Out of 10 crystals that contain magnesium, which one has a band gap of 3.76 eV (within 0.20 eV)? To find out, we calculated the band gap for the candidates one after the other, using PBE0 in VASP. For every candidate the mean atomic mass is already known, and we list it here.

| candidate | structure | mean atomic mass (u) |
|---|---|---|
| MgS | wurtzite | 28.2 |
| MgF2 | rutile | 20.8 |
| MgS | zinc blende | 28.2 |
| MgSe | zinc blende | 51.6 |
| Mg3SnO | Pm-3m | 41.5 |
| Mg2SO | P3m1 | 24.2 |
| Mg2Sn | antifluorite | 55.8 |
| MgO | P6_3/mmc | 20.2 |
| MgHgSe2 | P-4m2 | 95.7 |
| MgO | zinc blende | 20.2 |

For crystals that contain magnesium, a higher mean atomic mass usually goes along with a smaller band gap, based on earlier results. This helped us choose the next candidate.

1. We started with Mg2Sn, which gives 0.00 eV.
2. This is lower than we want, so we went to MgF2, whose mean atomic mass of 20.8 u is lower. We get 10.16 eV.
3. Drawing a straight line through the two latest results, we expect the target near a mean atomic mass of 42.8 u. The closest remaining candidate is Mg3SnO at 41.5 u, which gives 1.28 eV.
4. The result is too low. Mg2SO, with a mean atomic mass of 24.2 u, is a candidate with a lower mean atomic mass, and it gives 3.34 eV.

We made four runs in total and did not find the crystal we were after. From what we have seen so far, and following the rule that guided the search, its mean atomic mass should be somewhere between 20.8 u and 24.2 u. Unfortunately, no candidate we have not tried yet lies between those two values. The best we managed was 3.34 eV, for Mg2SO.